Biaxial strain in the (001) plane needed for the target minimum direct gap of HfTiPb2O6 (Fm-3m)

Goal: the biaxial strain in the (001) plane at which the minimum direct gap of HfTiPb2O6 (Fm-3m) reaches 2.325 eV, within 0.008 eV. Calculations with LDA in GPAW 26.7.0 answer this. The structures used here had been relaxed with PBEsol. Only the settings -2.25, -1.5, -0.75 and 0 % are available for runs.

The first result, at 0 %, is 2.428 eV.

Since the first run, at an extreme setting, came out too high, settings on only one side are left. Next: -1.5 %, giving 2.323 eV.

The target, 2.325 eV, is met within tolerance. Search complete.